**The effective electron mass of crystals that contain antimony: selecting a candidate with a desired value**

Among 13 crystals that contain antimony, a crystal is sought with an effective electron mass of 0.394 mₑ, within a tolerance of 0.020 mₑ. The effective electron mass of each candidate is calculated in turn with r2SCAN, using VASP. For each candidate, the minimum direct gap has been determined in earlier calculations. These values are collected below.

| candidate | structure | minimum direct gap (eV) |
|---|---|---|
| Al3Ga2Sb4As | Imm2 | 0.9 |
| Al3Ga2Sb5 | Imm2 | 1.2 |
| KIn3Sb2Te2 | P-4m2 | 0.4 |
| Li5SbO5 | C2/m | 4.2 |
| Na6SbAsO8 | P23 | 3.3 |
| Al8Sb6AsP | Amm2 | 1.1 |
| GaB2SbP2 | P3m1 | 0.6 |
| K2AgSbS4 | Fddd | 2.2 |
| Al3Ga2InSb6 | Pm | 0.8 |
| Al8Ga2Sb5AsP4 | C2 | 1.1 |
| Mg6Sb3As | R-3m | 0.6 |
| BSbO4 | P3_121 | 3.1 |
| AlCdSbSe | R3m | 0.9 |

The choice is guided by a trend in earlier results for crystals that contain antimony: those with a larger minimum direct gap mostly show a larger effective electron mass.

1. The first calculation, for Al3Ga2Sb5, gives an effective electron mass of 0.168 mₑ.
2. The result lies below the target. A candidate with a larger minimum direct gap is therefore selected, namely BSbO4, at 3.1 eV, and its calculation yields 0.479 mₑ.
3. A straight line through the preceding two results meets the target at a minimum direct gap of approximately 2.6 eV. The candidate closest to this is K2AgSbS4, with 2.2 eV, and it yields 0.403 mₑ.

This crystal is therefore the one sought, and the search ends.